The search covers 12 point defects in crystals that contain nitrogen. Target: a defect formation energy of 5.74 eV, tolerance 0.30 eV. Each candidate is calculated separately with PET-OMAD-S in UPET.

Known outward shifts of the neighbours of the candidates, from earlier calculations, are as follows.

| candidate | crystal structure | defect | mean outward shift of neighbours (Å) |
|---|---|---|---|
| Hf2Ti2C3N | R-3m | Ti vacancy, cell of 31 atoms | 0.10 |
| Hf5CN4 | R-3m | N vacancy (site 2 of 2), cell of 29 atoms | 0.04 |
| Zr2TiN3 | I4/mmm | Ti vacancy, cell of 29 atoms | 0.12 |
| YSc2InN4 | P2/m | Y-on-In antisite, cell of 32 atoms | 0.00 |
| HfTiCN | R-3m | N-on-C antisite, cell of 32 atoms | 0.01 |
| Y2Sc3AlN6 | Cm | N vacancy (next to 1 Al), cell of 35 atoms | 0.02 |
| Al3P2N | C222 | N-on-P antisite (site 1 of 3), cell of 24 atoms | -0.30 |
| Nb2CN | Imma | N-on-C antisite (site 2 of 2), cell of 32 atoms | 0.07 |
| In2AsN | R3m | In-on-As antisite, cell of 28 atoms | -0.29 |
| Al3InAsN3 | P3m1 | As vacancy, +3% biaxial strain in the (0001) plane, cell of 31 atoms | -0.10 |
| Al8C3N4 | R-3m | Al-on-C antisite (6-fold site), cell of 45 atoms | 0.27 |
| Hf3C2N | I4/mmm | C-on-N antisite, cell of 30 atoms | -0.01 |

Within point defects in crystals that contain nitrogen, earlier results link a larger outward shift of the neighbours to a higher defect formation energy in most cases. The selection relies on this.

The In-on-As antisite in In2AsN is calculated first. Its defect formation energy is 0.17 eV. The last value is too low. Moving to a larger outward shift of the neighbours, the next candidate is the Y-on-In antisite in YSc2InN4, with 0.00 Å. It gives -4.00 eV. Against the rule of thumb, the Y-on-In antisite in YSc2InN4 moved the result away from the target. The outward shift of the neighbours does not determine the outcome alone. The search goes on. To raise the value, a crystal with a larger outward shift of the neighbours is taken: the Al-on-C antisite in Al8C3N4, at 0.27 Å. Its result is 5.76 eV. The target of 5.74 eV is met by this crystal, and the search stops here.